Finding the biaxial strain in the (100) plane that gives TiMoSi2 (Pmc2_1) a set volume per atom

VASP calculations with PBE guide the search. The target is a volume per atom of 14.68 Å³ for TiMoSi2 (Pmc2_1), within 0.01 Å³. We vary the biaxial strain in the (100) plane. Our data set gives results at 0, +0.75, +1.5 and +2.25 % only.

The search starts at 0 %, with a result of 14.50 Å³.

Physics points the way here: stretching a crystal usually gives it more volume. With the value too low, we pick +1.5 %. The result is 14.65 Å³.

The change helps, but too little. The next run goes further, to +2.25 %, and yields 14.68 Å³.

This meets the target of 14.68 Å³. The search ends.